Selection of a crystal by minimum direct gap from crystals of space group I-4m2 that contain sulfur

Among 10 crystals of space group I-4m2 that contain sulfur, a crystal with a minimum direct gap of 2.084 eV, within 0.060 eV, was sought by calculating the minimum direct gap of one candidate after another with HSE06 in VASP. The underlying structures are those obtained from an earlier relaxation with PBE. The table below gives the known mean atomic mass of every candidate.

\begin{tabular}{lr}
\hline
candidate & mean atomic mass (u) \\
\hline
Zn5Se3S2 & 62.79 \\
Cd3Te2S & 104.08 \\
CdHg4S5 & 107.51 \\
Zn5TeSe2S2 & 67.66 \\
Zn5TeS4 & 58.27 \\
TiSnS4 & 49.14 \\
YAgSO & 61.21 \\
Mg5Se3S2 & 42.26 \\
Zn2CdS3 & 56.56 \\
Mg5Te2S3 & 47.29 \\
\hline
\end{tabular}

Earlier results for crystals of space group I-4m2 that contain sulfur show that those with a higher mean atomic mass mostly have a smaller minimum direct gap, and this trend guided the choice.

For Zn2CdS3, the first crystal calculated, the minimum direct gap is 2.674 eV.

Too high a value calls for a higher mean atomic mass, so Zn5TeSe2S2, with 67.66 u, follows and gives 2.049 eV.

This crystal is therefore the one that was sought, and the search ended there.